Target: a volume per atom of 16.74 Å³ for Al5Ag3 (Amm2), within 0.01 Å³, reached by adjusting the strain along [001] under uniaxial stress. Each run is an EAM calculation in LAMMPS. The available settings are limited to 0, +0.75, +1.5 and +2.25 %.

At 0 %, the first result is 16.67 Å³.

The value so far is too low. Since stretching a crystal usually gives it more volume, +1.5 % was run next. It gave 16.74 Å³.

This result lies within the tolerance, so no further runs are needed. Total: two runs.